A search over crystals that contain manganese for a set degree of spin polarisation near the Fermi level

Which crystal has a degree of spin polarisation near the Fermi level of 61 %, within 2 %? There are 8 crystals that contain manganese to choose from. We calculate the degree of spin polarisation near the Fermi level for one at a time, with LDA (VWN) in FLEUR. The atomic positions and cells had already been relaxed with LDA.

The mean atomic mass is known in advance for each crystal. Here are the values.

```
candidate   structure  mean atomic mass (u)
Mn2AuPd       Heusler                   103
Mn2Co4SiSb       R-3m                    62
Mn2CoAuO4        Pmmm                    54
Mn2NiAuO4        Pmmm                    54
VMn2AuO4         Pmmm                    53
Mn2Co4GeSb       R-3m                    67
TiMn2AuO4        Pmmm                    52
MnCdTe2         P-3m1                   106
```

To choose, we look at earlier results for crystals that contain manganese. There, a lower degree of spin polarisation near the Fermi level mostly goes with a higher mean atomic mass.

1. First we calculate Mn2CoAuO4. This gives 26 %.
2. Too low. We move to a lower mean atomic mass and choose TiMn2AuO4 (52 u). This gives 61 %.

This matches the target of 61 %, so this crystal is the answer.